At what biaxial strain in the (001) plane does ZnCd2Te2S (Imm2) have a band gap of 0.473 eV, to within 0.008 eV? I find out with calculations in VASP, using LDA. Only the settings -2, -1, 0, +1 and +2 % are open to calculation.

The run at −2 % comes first and gives 0.432 eV. I began at an extreme setting, and the value came out too low. That leaves the settings on a single side, and of these I take 0 % next. The result is 0.516 eV. From the last two runs, a straight line points to about −1.0 %. At −1 %, the nearest available setting, the result is 0.476 eV. With this value inside the tolerance, the search is complete after three runs.